This page records a search for the biaxial strain in the (001) plane that gives PtIrSi2 (Pmn2_1) an in-plane stress of -4.2 GPa, within 0.7 GPa. All runs were made with PET-OMat-S in UPET. No settings other than -2, -1, +1 and +2 % are accessible for the runs.

A starting run at +2 % yields 6.8 GPa. It is known that more stretching needs more tensile stress. With the current value too high, the search was therefore moved to +1 %, which gave 3.5 GPa.

About -1.3 % is obtained as a linear estimate from the last two runs. -1 % is the nearest setting available, and -3.8 GPa is found there. The result lies close enough to the target, and no further runs are needed. In total, three runs were made.